The aim is to find which of 8 films that contain gold has a maximum atomic spin moment of 3.96 μB to within 0.10 μB. Candidates are taken one at a time and calculated with PBE in GPAW. Structural relaxation was done beforehand with PBEsol. The table below gives the density of states near the Fermi level for each candidate, taken from earlier calculations.

| candidate | crystal structure | film | DOS within 0.2 eV of the Fermi level (states/eV per atom) |
|---|---|---|---|
| Ni2Au3(111) | – | 12 Å, Ni at the surface | 1.4 |
| Ni3AuPd2(100) | – | 13 Å, Au at the surface | 1.4 |
| Ni2AuPt(110) | – | 8 Å, Au at the surface | 1.4 |
| Ni2AgAu(110) | – | 8 Å, Au at the surface | 1.4 |
| CoAu3Pd(100) | – | 8 Å, Co at the surface | 0.8 |
| Mn2AlAu(110) | Pmmm | 6.7 Å | 0.9 |
| Fe6AuPt(111) | – | 8 Å, Au at the surface | 1.1 |
| MnAu2(001) | I4/mmm | 4.3 Å | 0.4 |

In films that contain gold, as earlier results show, the maximum atomic spin moment mostly decreases as the density of states near the Fermi level becomes higher. This served as our guide in the search. We start with Ni2AuPt(110), which gives 0.71 μB. Too low, so we move to a lower density of states near the Fermi level. The candidate MnAu2(001) has 0.4 states/eV per atom and gives 4.01 μB. This is within the tolerance of the target value, so this crystal is the one we wanted and no further candidates need to be checked.